A band gap of 0.99 eV, within 0.20 eV, is sought among 9 crystals that contain lanthanum, calculating the candidates one by one with vdW-DF in SIESTA. All structures used here had previously been relaxed with r2SCAN.

For all candidates, the mean atomic mass is known in advance:

```
candidate           mean atomic mass (u)
SrLa3Bi2 (Immm)                   153.72
La2Bi (I4/mmm)                    162.27
La3LuO6 (Pm)                       68.77
LaNbS4 (C2/c)                      60.01
LaScAl2O6 (Imm2)                   33.38
CsLaPb2O6 (P4/mmm)                 78.22
La2InNi2 (P4/mbm)                 102.01
La3ScO6 (Amm2)                     55.77
SrLaBi (Imm2)                     145.17
```

Earlier results for crystals that contain lanthanum show that those with a higher mean atomic mass mostly have a smaller band gap. The choice of candidate follows this rule. For La2InNi2, the first candidate, the band gap comes out as 0.00 eV. This result is too low, so a crystal with a lower mean atomic mass is taken next: CsLaPb2O6, with a mean atomic mass of 78.22 u. It gives 0.00 eV. Since the result is too low, LaNbS4 is taken next, with its lower mean atomic mass of 60.01 u. It gives 0.56 eV. Drawn through the last two results, a straight line meets the target at a mean atomic mass of about 46.03 u. Nearest among those left is La3ScO6, at 55.77 u. It yields 3.80 eV. The search ends here. Its guiding rule and the values found so far require a mean atomic mass between 55.77 u and 60.01 u, a range that none of the untried candidates occupies. The closest value, 0.56 eV, was found for LaNbS4.